Screening crystals of space group P-43m for a chosen bulk modulus

Among 13 crystals of space group P-43m, one with a bulk modulus of 56 GPa is sought. The tolerance is 4 GPa. Candidates are calculated one after another with PET-OMat-S in UPET.

Previous calculations provide the mean nearest-neighbour distance of all candidates. The table below lists them.

| candidate | mean nearest-neighbour distance (Å) |
|---|---|
| Ti3SnC4 | 2.077 |
| Sc4Au4Ge3Sn | 2.731 |
| Hg4TeSe3 | 2.746 |
| Mg3CdS4 | 2.481 |
| SiGe4Sn3 | 2.555 |
| GaCuSi | 2.467 |
| Zr4Co4BiSb3 | 2.643 |
| Ti3SiC4 | 1.974 |
| Mg4TeSe3 | 2.636 |
| Zn3CdS4 | 2.394 |
| Na3Li4AgSe4 | 2.770 |
| Si4Ge3Sn | 2.463 |
| Si7Ge | 2.376 |

Within crystals of space group P-43m, the bulk modulus is mostly lower where the mean nearest-neighbour distance is larger. This rule from earlier results directs the search.

A first calculation for Si7Ge yields a bulk modulus of 84 GPa.

The value is above the target. The next candidate should have a larger mean nearest-neighbour distance. SiGe4Sn3 has 2.555 Å, and it gives 50 GPa.

By a straight line through the last two points, the target lies near a mean nearest-neighbour distance of 2.523 Å. Of the candidates left, Mg3CdS4 is closest, with 2.481 Å. It yields 54 GPa.

This value is close enough to the target. No further crystal is checked.